# Which biaxial strain in the (001) plane gives ZrTiGe2 (Amm2) the density of states near the Fermi level we want?

Calculations with LDA, run in Quantum ESPRESSO, are used here to find the biaxial strain in the (001) plane that brings the density of states near the Fermi level of ZrTiGe2 (Amm2) to 0.417 states/eV per atom within 0.005 states/eV per atom. Not every setting is open to calculation. Runs can be carried out at -2, -1, 0, +1 and +2 % only.

The first run, at +2 %, gives 0.480 states/eV per atom. With the first run at a limit of the range and its value too high, the remaining candidates all lie on one side. Trying +1 % next gives 0.444 states/eV per atom. A linear estimate puts the target at about +0.2 %. With 0 % as the closest available setting, the calculation returns 0.417 states/eV per atom. That is within the tolerance, so the search ends after three runs.